This search examines 15 crystals of space group R-3 for a mean nearest-neighbour distance of 2.082 Å, with a tolerance of 0.020 Å. Each candidate is calculated individually with rSCAN, using VASP. The following table gives the known mean atomic mass for every candidate.

```
candidate  mean atomic mass (u)
CdSnO3                     55.8
Ti2SnPbO6                  51.8
CaSnO3                     41.4
SnPbBi2O6                  84.0
CaSnB2O6                   27.6
Y2ScAlO6                   34.6
Sc2SnPbO6                  51.2
Li2MgC2O6                  14.4
Na2MgC2O6                  17.3
Mn3WO6                     44.5
MgAg2C2O6                  32.7
LiPtF6                     39.5
Al2O3                      20.4
La2ScAlO6                  44.6
Ba2LaSbO6                  63.1
```

The choice of candidates is guided by earlier results for crystals of space group R-3, in which a higher mean atomic mass mostly accompanies a larger mean nearest-neighbour distance.

The first calculation, for Li2MgC2O6, gives 1.484 Å.

Since the result is too low, the search moves to a higher mean atomic mass. The candidate CdSnO3, whose mean atomic mass is 55.8 u, gives 2.089 Å.

Accordingly, this is the crystal sought, and the search is concluded.